Using PBE+D3(BJ) in GPAW, we look for the biaxial strain in the (0001) plane at which W3MoS8 (R3m) reaches a volume per atom of 16.751 Å³, allowing a deviation of 0.030 Å³. The calculations can only be run at the following settings: -2.25, -1.5, -0.75 and 0 %.

Our first run is at 0 %. It gives 17.310 Å³.
Our current result is too high. We know from physics that stretching a crystal usually gives it more volume. This points to -0.75 % as the next setting, and the calculation gives 17.117 Å³.
A linear estimate based on the last two runs places the target at roughly -2.17 %. At -2.25 %, the closest setting we can use, the result is 16.735 Å³.
This is within the tolerance of the target, so the search ends here.